## Finding a crystal with a set mean nearest-neighbour distance among crystals that contain cobalt

Which of these 15 crystals that contain cobalt has a mean nearest-neighbour distance of 2.02 Å, within 0.03 Å? To answer that, the candidates were calculated one at a time with PBE in Quantum ESPRESSO 7.5.

The mean atomic mass of every candidate was known beforehand. Here it is:

| candidate | structure | mean atomic mass (u) |
|---|---|---|
| ScCoSn | Fmmm | 74.20 |
| TiVCo2Si2 | Pmc2_1 | 45.47 |
| TiTaNbCo9 | P4mm | 71.01 |
| CoCu | Cmmm | 61.24 |
| Co2NiRu | P-6m2 | 69.41 |
| TaNbCoRu5 | Pmm2 | 104.77 |
| Sr2Cd5Co5 | P-6m2 | 86.00 |
| CoRh2O4 | spinel | 46.96 |
| Al6Co3AgRu2 | P-3m1 | 54.06 |
| CoMo3 | P4/mmm | 86.70 |
| Al6Co3AgIr2 | P-3m1 | 69.25 |
| CoPtRu2Si4 | Pm | 71.06 |
| CaCoPdSb2 | I-4m2 | 89.79 |
| HfCoNi | Imma | 98.71 |
| Fe2Co2N | P4/mmm | 48.71 |

A helpful pattern from earlier work on crystals that contain cobalt is that those with a higher mean atomic mass mostly have a larger mean nearest-neighbour distance. We can use that to decide which candidate to try.

The first candidate is TaNbCoRu5, and its mean nearest-neighbour distance comes out at 2.70 Å. Too high, so the next choice is a crystal whose mean atomic mass is lower. That is Fe2Co2N, at 48.71 u, and it comes out at 2.02 Å. This crystal is the answer, since its result is within the tolerance of the target.